The aim was to find which of 13 films that contain cadmium has an ionisation energy of 5.909 eV, within 0.070 eV. Candidates were calculated one after another using r2SCAN in GPAW 26.7.0.

The following table reports, for each candidate, the band gap obtained in earlier calculations.

```
candidate,crystal structure,film,band gap (eV)
MgCd2S3(010),Imm2,18.4 Å,2.35
CdHgS2(100),Pmn2_1,6.3 Å,2.01
CdHgTeS(11-20),R3m,6.7 Å,1.55
CaCd2P2(11-20),P-3m1,6.5 Å,0.78
Zn2CdS3(100),Cmc2_1,17.8 Å,2.54
Cd2TeSe(11-20),P3m1,4.5 Å,2.56
Tl2CdGeTe4(100),I-42m,8.3 Å,1.24
Cd2Pb3Se5(010),C2/m,12.0 Å,1.24
CdO(001),rock salt,7.1 Å,0.27
CdTe(11-20),wurtzite,13.8 Å,1.82
CdHgSeS(11-20),R3m,4.3 Å,1.89
Cd3Te2Se(010),Imm2,6.7 Å,1.87
CdSnP2(110),I-42d,4.2 Å,1.60
```

The search is guided by a trend seen in earlier results for films that contain cadmium. In these, a larger band gap is mostly accompanied by a higher ionisation energy. We started with CaCd2P2(11-20), which gave 4.625 eV. The value was too low. The next candidate, CdHgS2(100), has a larger band gap of 2.01 eV, and it gave 6.158 eV. A linear estimate from the last two results places the target near a band gap of 1.81 eV. The closest remaining candidate is CdTe(11-20) (1.82 eV), which gave 5.599 eV. The last two results define a straight line that reaches the target at a band gap of about 1.93 eV. The nearest remaining candidate, CdHgSeS(11-20) with 1.89 eV, gave 5.863 eV. It is therefore the crystal that was looked for. The search required four runs.